This search asks which strain along [0001] under uniaxial stress gives InP (wurtzite) a band gap of 1.55 eV, to within 0.02 eV. Each step is a PBE0 calculation in the unnamed code. Before these calculations, PBE relaxes the crystal structures. Each candidate setting must come from this list: 0, +1.5, +3 and +4.5 %.

At 0 %, the calculation returns 1.95 eV. No setting lies past the first one, and that first run gives a value that is too high. The search therefore turns to the remaining side and tries +1.5 %, which produces 1.83 eV. Drawing a straight line through the two latest points puts the target near +5.0 %. At +4.5 %, the nearest setting we can use, the value is 1.56 eV. The run at +4.5 %, with 1.56 eV, meets the target of 1.55 eV. The search takes three runs.

For reference, the table gathers all of these runs in the order they happened.

```
strain (%)	band gap (eV)
0	1.95
1.5	1.83
4.5	1.56
```